Finding the biaxial strain in the (100) plane at which TaW (Cmmm) reaches a target minimum optical phonon frequency

Here the biaxial strain in the (100) plane is varied until the minimum optical phonon frequency of TaW (Cmmm) comes to 141.16 cm⁻¹, allowing 0.50 cm⁻¹ either way. Each run is a PBE calculation in CP2K. Of all the settings one might want, only -3.6, -2.4, -1.2 and 0 % can actually be computed.

The first run, at 0 %, gives 138.42 cm⁻¹. At an end of the range, the first value was too low. There is nothing further out to try, so the search steps inward to −1.2 %, where the value is 141.47 cm⁻¹. That counts as a match for the target, and the search is finished after two runs. Exactly 141.16 cm⁻¹ would lie at about −1.08 %, judging by interpolation between the runs.